### Locating the share of Bi replaced by Sb at which Li3Bi (I4/mmm) reaches a set lattice parameter b

For Li3Bi (I4/mmm), we look for the share of Bi replaced by Sb at which the lattice parameter b equals 4.63 Å to within 0.01 Å. Each run uses PBEsol in VASP 6.6.1. Only the settings 0, 33.3, 66.7 and 100 % can be computed, and the search is restricted to them.

We start at 100 % and obtain 4.60 Å.

Run one was made at the edge of the available settings. Its value was too low, which leaves settings on one side only. Setting 33.3 % comes next and gives 4.67 Å.

The straight line through the last two results meets the target at roughly 71 %. Running at the nearest setting, 66.7 %, gives 4.63 Å.

That meets the target of 4.63 Å within the tolerance. The search ends after three runs.